# Selecting from crystals of space group R3 that contain germanium a crystal with a wanted mean nearest-neighbour distance

Which of these 16 crystals of space group R3 that contain germanium reaches a mean nearest-neighbour distance of 2.56 Å, within 0.03 Å? Candidates are calculated singly with PET-OMat-S in UPET.

Known beforehand is the mean atomic mass of every candidate:

```
candidate   mean atomic mass (u)
Cd2WGeO6                   57.73
Ge4P5N3                    40.62
Ti4Si3Ge                   43.54
Co3NiGe4                   65.75
Mg2SiGeO6                  24.53
HfZnCdGeO6                 52.49
MnCuGe2O6                  35.97
CoCuGe2O6                  36.37
Ir4Si3Ge                  115.72
CrCuGe2O6                  35.68
FeCo3Si3Ge                 48.69
MgHfCdGeO6                 48.38
Pd4SiGe3                   83.96
Ge7C5                      47.37
MnRu3Ge4                   81.08
Cd2GePbO6                  60.06
```

Earlier results for crystals of space group R3 that contain germanium show mean atomic mass and mean nearest-neighbour distance mostly rising together: a higher mean atomic mass, a larger mean nearest-neighbour distance. The next candidate is chosen accordingly. Candidate 1 is MnCuGe2O6, which gives 1.93 Å. To bring the value up, we choose a higher mean atomic mass. Pd4SiGe3 has 83.96 u and gives 2.58 Å. Its value matches 2.56 Å within the tolerance, so this is the crystal looked for.